Here I looked for the strain along [110] under uniaxial stress that gives Ba2Hf2SO5 (I4/mmm) a minimum direct gap of 2.05 eV, allowing a deviation of 0.01 eV. All runs used PBE in VASP. Since the calculations can only be done at -2.25, -1.5, -0.75 and 0 %, the question really comes down to which of these settings gets closest.

A first run at 0 % gives 2.16 eV. Starting at an extreme setting has a useful consequence here: the value was too high, so every remaining candidate lies on the same side. The next run used -0.75 % and returned 2.12 eV. The last two points, joined by a straight line, hit the target at about -2.06 %. The nearest setting to that is -2.25 %, which comes out at 2.05 eV. Since this is within the tolerance, the search is finished, with three runs in total.